The task here is to find the pressure that brings the lattice parameter c of HC5SIO (P2_1/c) to 20.31 Å, with a tolerance of 0.09 Å. The answer comes from calculations with r2SCAN+D4 using the unnamed code. Calculations are available only at the following settings: 0, 1.5, 3, 4.5 and 6 GPa.

Our starting point is 1.5 GPa, which gives 20.76 Å.

The value so far is too high. Since pressure usually shortens the lattice parameters, the next setting should lie on the side this indicates, so we try 3 GPa. It gives 20.33 Å. With this, the target of 20.31 Å is met within the tolerance, and the search is complete.